The biaxial strain in the (001) plane at which Sc2AlN3 (Immm) reaches a given maximum zone-centre phonon frequency without LO shift

At what biaxial strain in the (001) plane does the maximum zone-centre phonon frequency without LO shift of Sc2AlN3 (Immm) come to 651 cm⁻¹, within 3 cm⁻¹? This is answered by calculations with PBEsol, carried out in VASP 6.6.1. The data set contains runs for -3, -1.5, 0, +1.5 and +3 %, and for no other settings.

Starting at 0 %, the calculation gives 624 cm⁻¹.

That is too low, but one result alone does not tell which way to move. So the next run is at +3 %, which gives 597 cm⁻¹.

Following a straight line through the two most recent runs, the target would be met at roughly -3.0 %. At -3 %, the nearest setting, the result is 651 cm⁻¹.

This is within the tolerance, and the search ends after three runs.